Our candidates are 12 crystals that contain carbon. The goal is a band gap of 2.4 eV, within 0.1 eV. Each calculation uses LDA in CP2K and covers one crystal. The crystal structures were relaxed beforehand with a different method, HSE06.

The mean atomic mass is already known for every candidate. Here it is:

```
candidate   structure  mean atomic mass (u)
CuSeCN            R3m                  42.1
SiC               R3m                  20.0
HgCN2            R-3m                  60.2
SiGe4Sn3C8       Fmm2                  48.2
CdCN2            R-3m                  38.1
HC2N3          Cmc2_1                  11.2
MgZnC2N4         P2/m                  21.2
ZnCN2            R-3m                  26.4
Si3Ge4SnC8       Fmm2                  36.8
Mg3ZnC4N8        R-3m                  18.6
GeSnC2          P-4m2                  53.8
MgZn3C4N8        R-3m                  23.8
```

Earlier results give us a rule of thumb for crystals that contain carbon. When the mean atomic mass is higher, the band gap is mostly smaller. This guides which candidate we try.

We start with CuSeCN. The result is 1.6 eV. Too low. The next candidate should have a lower mean atomic mass. We choose ZnCN2, whose mean atomic mass is 26.4 u, and get 2.0 eV. This is too low, so we go to a crystal with a lower mean atomic mass. That is SiC, with 20.0 u. Its result is 2.0 eV. We are below the target. So we look for a lower mean atomic mass. HC2N3, at 11.2 u, gives 4.4 eV. Draw a straight line through the last two results. It reaches the target near a mean atomic mass of 18.5 u. The closest remaining candidate is Mg3ZnC4N8 (18.6 u), and it gives 2.4 eV. Mg3ZnC4N8 gives 2.4 eV. That meets the target of 2.4 eV. It took five runs.